## HfWN2 (P-6): determination of the biaxial strain in the (0001) plane that yields a target volume per atom

The target is a volume per atom of 11.814 Å³ for HfWN2 (P-6), with an accepted deviation of 0.010 Å³. The required biaxial strain in the (0001) plane is found from a series of SevenNet-l3i5 calculations in SevenNet 0.13.0. Calculations can be performed only at 0, +0.8, +1.6 and +2.4 %.

A first calculation at +2.4 % yields 12.076 Å³. So far the result is too high. It is known that stretching a crystal usually gives it more volume. The search is therefore moved to +1.6 %, and 11.993 Å³ is obtained.

A linear estimate places the target at about -0.13 %. Since 0 % is the nearest setting available, the next run is made there, with a result of 11.819 Å³. This is within the tolerance around the target of 11.814 Å³, and the search is ended after three runs.